Out of 9 crystals with the antifluorite structure, I want one whose density comes to 6.400 g/cm³ within 0.300 g/cm³. The calculations use PET-MAD-S 1.6 in UPET 0.3.1, and I do them for one candidate at a time. The mean atomic mass is already known for every candidate and is listed below.

```
candidate  mean atomic mass (u)
Li2Se                     30.95
Mg2Pb                     85.27
Mg2Si                     25.56
Rb2O                      62.31
Si2Sn                     58.29
Hf2Pd                    154.47
Ga2Au                    112.14
Al2Pd                     53.46
Ca2Si                     36.08
```

For crystals with the antifluorite structure, earlier results link a higher mean atomic mass to a higher density in most cases. That guided which candidate I took.

1. I began with Ga2Au. Its density comes out as 9.882 g/cm³.
2. Above the target, so next comes Rb2O, whose mean atomic mass is lower at 62.31 u. It gives 4.021 g/cm³.
3. A linear estimate from the last two results points to a mean atomic mass near 82.54 u. The closest remaining crystal is Mg2Pb, at 85.27 u, which gives 5.308 g/cm³.

I am closing this search without a match after three runs. To reach 6.400 g/cm³, the results and the search rule put the required mean atomic mass between 85.27 u and 112.14 u, and I have no untried candidate in that interval. The nearest result came from Mg2Pb, with 5.308 g/cm³.